Task: find the biaxial strain in the (010) plane at which the minimum direct gap of HfGeO4 (Cmmm) reaches 1.64 eV, within 0.02 eV. Calculations use LDA in FLEUR. Geometry relaxation was done with a different method, PBEsol, before these calculations. We can run at -2.4, -1.6, -0.8 and 0 % and at no other setting.

We begin at 0 % and get 1.53 eV. Run one was made at an extreme setting and came out too low. That leaves settings on one side only. -1.6 % is next, with a result of 1.74 eV. The last two points, joined by a straight line, hit the target near -0.84 %. Next run: -0.8 %. Result: 1.64 eV. The target was 1.64 eV. This result is within the tolerance, so the search stops.